Question: at which biaxial strain in the (110) plane does the volume per atom of Sr2HfTiO6 (I4/m) reach 13.271 Å³, within 0.030 Å³? We answer this with MACE-MPA-0 calculations in MACE 0.3.16. Runs can be done at 0, +1, +2 and +3 % and nowhere else. Any answer has to come from one of these settings.

Starting point: 0 %. This gives 13.084 Å³. The last result is too low. The relevant physics is that stretching a crystal usually gives it more volume. +1 % lies on the side this suggests. Its result is 13.262 Å³. This matches 13.271 Å³ within the tolerance. No further runs are needed.